Out of 10 crystals that contain tellurium, we look for one with a band gap of 0.907 eV, within 0.060 eV, and compute the band gap one candidate at a time with TPSS in VASP 6.6.1. The table gives the mean atomic mass of each candidate, which we know from the start:

```
candidate    structure  mean atomic mass (u)
SrTe         rock salt                 107.6
Zn4TeSe3         P-43m                  78.3
PbTe         rock salt                 167.4
CaTe         rock salt                  83.8
Sb2As2Te5Se         Pm                 111.0
ZnCd5Te6            R3                 116.1
KLiTe           P4/nmm                  57.9
BaTe         rock salt                 132.5
CdHgTeSe          P3m1                 129.9
Pb2TeSe           R-3m                 155.2
```

Among crystals that contain tellurium, a higher mean atomic mass mostly goes with a smaller band gap, judging by earlier results. That guides our choice here.

1. We try BaTe first and find 1.714 eV.
2. Too high. We move to a higher mean atomic mass and take PbTe, whose mean atomic mass is 167.4 u. It gives 0.871 eV.

That matches what we want, so this crystal is our answer.